# Worked example: which biaxial strain in the (100) plane yields the wanted volume per atom for CoNi3Si4 (Pm)

We want the biaxial strain in the (100) plane at which CoNi3Si4 (Pm) has a volume per atom of 11.945 Å³. A deviation of up to 0.020 Å³ is acceptable. The calculations use PBEsol in the unnamed code. The calculations are limited to the settings 0, +1, +2 and +3 %.

A first calculation at 0 % yields 11.709 Å³.

The value so far is too low. We know that stretching a crystal usually gives it more volume. This tells us which side to search. The next setting is +2 %, and it gives 11.946 Å³. The result agrees with the target 11.945 Å³ within the tolerance. We stop after two runs.